Goal: pick, from 10 films with (110) faces that contain silver, a crystal with a work function of 4.708 eV within 0.040 eV. The work function comes from PBE runs in GPAW 26.7.0, one candidate at a time. Earlier calculations supply the mean nearest-neighbour distance for every candidate. The table collects these values.

```
candidate,crystal structure,film,mean nearest-neighbour distance (Å)
Fe2CoAg(110),Pmmm,6.4 Å,2.46
Nb3Ag2(110),–,"12 Å, Ag at the surface",2.84
LiAg2Ge(110),–,"9 Å, Ag at the surface",2.74
ScAg(110),CsCl type,14.6 Å,2.91
NaYInAg(110),P4mm,7.7 Å,3.11
LiCdAg2(110),Heusler,11.7 Å,2.82
LiInAgGe(110),–,"9 Å, In at the surface",2.85
Zn2CuAg(110),–,"8 Å, Ag at the surface",2.60
TiAlAgRu(110),F-43m,8.9 Å,2.56
Li2AgSn(110),Heusler,4.6 Å,2.81
```

Earlier results show a trend within films with (110) faces that contain silver. A larger mean nearest-neighbour distance mostly comes with a smaller work function, which points to the next candidate.

The search begins with ScAg(110). Its work function comes out at 3.627 eV. The result falls short of the target. We move to a smaller mean nearest-neighbour distance and take Fe2CoAg(110) (2.46 Å), which yields 4.693 eV. This crystal meets the target of 4.708 eV, so the search ends after two runs.